At what biaxial strain in the (100) plane does the mean nearest-neighbour distance of CaMnBi2 (P4/nmm) come to 3.015 Å, within 0.001 Å? This is settled by calculations with VASP using PBEsol. Only the settings 0, +1.2, +2.4 and +3.6 % are accessible to the calculations, which restricts the comparison to these points.

The first run, at 0 %, gives 3.003 Å. The result so far was too low, and since stretching a crystal usually moves its atoms apart, the next run used +1.2 %, which gave 3.008 Å. A linear estimate based on the two latest runs gives roughly +2.9 %, and the calculation at the closest available setting, +2.4 %, returns 3.015 Å. This lies within the tolerance, and the search ended there.